We look among 11 crystals of space group R-3m for one whose maximum zone-centre phonon frequency without LO shift is 647.90 cm⁻¹, to within 20.00 cm⁻¹. Each candidate is calculated separately with PET-OMAD-S in UPET 0.3.1.

Known volumes per atom of the candidates, from earlier calculations:

| candidate | volume per atom (Å³) |
|---|---|
| Y2ScGaN4 | 12.2 |
| MgZn4GaOs2 | 14.0 |
| Si3C | 15.2 |
| KYO2 | 15.7 |
| Mg4ZnSb | 23.7 |
| NaInO2 | 12.5 |
| GaAlN2 | 8.9 |
| Mg3ZnSe4 | 19.8 |
| Mg4GaSb | 23.9 |
| NbW4 | 16.0 |
| YOF | 12.9 |

Among crystals of space group R-3m, a larger volume per atom has mostly gone with a lower maximum zone-centre phonon frequency without LO shift in earlier results, so the search uses that.

The first crystal calculated is MgZn4GaOs2. Result: 303.17 cm⁻¹.

The result is below the target, so we move to a smaller volume per atom. GaAlN2 has 8.9 Å³ and gives 665.45 cm⁻¹.

So this is the crystal we were looking for.